The question was at which biaxial strain in the (0001) plane the density of Sc2RuBiO6 (R3) reaches 6.352 g/cm³, within 0.006 g/cm³. It was answered by calculations with PBE in VASP. The answer has to be looked for among -1.5, -0.75, 0, +0.75 and +1.5 %, since runs are possible at these settings only.

A value of 6.421 g/cm³ was obtained from the first run, at 0 %.

So far the value is too high. The next setting, +0.75 %, was picked on the side indicated by the fact that stretching a crystal usually lowers its density, and it gave 6.388 g/cm³.

By a linear estimate through the last two runs, about +1.57 % would be needed. At +1.5 %, the nearest setting available, 6.356 g/cm³ was obtained.

The target of 6.352 g/cm³ is met within the tolerance, so no further runs were needed.

The runs referred to above are summarised in the following table, in the order in which they were performed.

| strain (%) | density (g/cm³) |
|---|---|
| 0 | 6.421 |
| 0.75 | 6.388 |
| 1.5 | 6.356 |